The question is at which biaxial strain in the (001) plane the density of SrCaTi2O6 (Cmmm) comes to 4.57 g/cm³ to within 0.01 g/cm³. It is answered by calculations with PBE in VASP. The available settings are limited to -2, -1, 0, +1 and +2 %, and each run uses one of these.

At -1 % the first result is 4.51 g/cm³.

The current result is too low. It is known that stretching a crystal usually lowers its density, so the search moves to -2 %, where the value is 4.57 g/cm³. That lies within the tolerance, and no further runs are needed.